The density of HgTe (zinc blende) as a function of share of Hg replaced by Cd

The target is a density of 7.6 g/cm³ for HgTe (zinc blende), within 0.1 g/cm³. We calculate with SevenNet-l3i5+D3(BJ) in SevenNet 0.13.0 to locate the share of Hg replaced by Cd that gives it. Runs are available at 0, 25, 50, 75 and 100 % and at no other setting.

A first calculation at 100 % gives 5.7 g/cm³. With the first run at an end setting already too low, the search continues in the one direction left open. It tries 50 % and obtains 6.7 g/cm³.

The last two runs define a straight line that hits the target at about 5 %. We calculate at the nearest available setting, 0 %, which gives 7.8 g/cm³. Since the results at 0 % and 50 % bracket the target, the next run uses 25 %, which lies between them, and yields 7.2 g/cm³. Between 0 % and 25 %, two adjacent settings, the result passes through 7.6 g/cm³. Neither setting comes within the tolerance, and the search ends here. 0 % lies closest with 7.8 g/cm³. A straight line through both results meets the target at about 8 %.